Targeting a given band gap within crystals of space group R3

Among 16 crystals of space group R3, we seek one whose band gap is 1.6 eV within 0.2 eV, calculating candidates one by one with r2SCAN in VASP.

Each candidate comes with a known mean atomic mass, listed here.

\begin{tabular}{lr}
\hline
candidate & mean atomic mass (u) \\
\hline
Y3AlO6 & 39.0 \\
Ru4SiC3 & 58.5 \\
Sc2AlGaO6 & 28.3 \\
Hf2ZnCuO6 & 58.2 \\
Ti2ZnGeO6 & 33.0 \\
Lu3GaO6 & 69.1 \\
Ni4Sb3S5 & 63.4 \\
HfTiNi2O6 & 44.0 \\
NaFeBi2O6 & 59.3 \\
RuMo3Ge4 & 84.9 \\
Cd2Ge2N3Cl3 & 51.8 \\
Ti3Cu2P6TeO24 & 26.9 \\
Ge7C5 & 47.4 \\
KLiNb2O6 & 32.8 \\
GaIn3S6 & 60.7 \\
InAu4Sn & 170.2 \\
\hline
\end{tabular}

Earlier results for crystals of space group R3 show that those with a higher mean atomic mass mostly have a smaller band gap, and this guides the choice of candidates. First, Ni4Sb3S5 is calculated, giving a band gap of 0.0 eV. Since the result falls short of the target, the next choice is Ti2ZnGeO6, whose mean atomic mass of 33.0 u is lower. It yields 1.6 eV. This is the crystal that matches 1.6 eV, found after two runs.